**W4Se3S5 (P3m1): adjusting the biaxial strain in the (0001) plane to obtain a set mean nearest-neighbour distance**

This search looked for the biaxial strain in the (0001) plane that gave W4Se3S5 (P3m1) a mean nearest-neighbour distance of 2.4427 Å, within 0.0004 Å. The mean nearest-neighbour distance was calculated with PBE+D3(BJ), using VASP 6.6.1. Runs were possible only at the settings -1.5, -1, -0.5 and 0 %, so the calculations were limited to these values.

The first run, at -0.5 %, gave 2.4483 Å.

At this point the value was too high. From physics, stretching a crystal usually moves its atoms apart. Following this, -1.5 % was run next and gave 2.4424 Å. Since this lay within the tolerance, no further runs were needed, and two runs had been made in total.